# Matching a chosen mean nearest-neighbour distance within crystals with the cubic perovskite structure

Aim: among 12 crystals with the cubic perovskite structure, find one with a mean nearest-neighbour distance of 2.231 Å, within 0.030 Å. Candidates are calculated one by one with r2SCAN in GPAW. Known in advance for every candidate is its mean atomic mass, given here.

\begin{tabular}{lr}
\hline
candidate & mean atomic mass (u) \\
\hline
KTaS3 & 63 \\
HfGeO3 & 60 \\
BaIrO3 & 76 \\
TiClF3 & 28 \\
SrSnSe3 & 89 \\
BaCeO3 & 65 \\
KPtF3 & 58 \\
SrGeO3 & 42 \\
AlInO3 & 38 \\
SrZrO3 & 45 \\
LaAlO3 & 43 \\
CsNbSe3 & 93 \\
\hline
\end{tabular}

Earlier results for crystals with the cubic perovskite structure show that those with a higher mean atomic mass mostly have a larger mean nearest-neighbour distance. This guides the choice here, though the rule is drawn from crystals with the cubic perovskite structure only.

The first candidate is TiClF3, with a mean nearest-neighbour distance of 2.151 Å. Since the value is too low, AlInO3 is chosen for its higher mean atomic mass of 38 u. Its result is 1.989 Å. The result for AlInO3 moved away from the target, against the rule of thumb. So mean atomic mass is not all that counts. The search continues. Since the value is too low, KPtF3 is chosen for its higher mean atomic mass of 58 u. Its result is 2.341 Å. On a linear estimate the target needs a mean atomic mass of about 52 u. Among the remaining candidates, SrZrO3 is closest at 45 u. Its result is 2.242 Å. That result meets the target of 2.231 Å, and the search stops after four runs.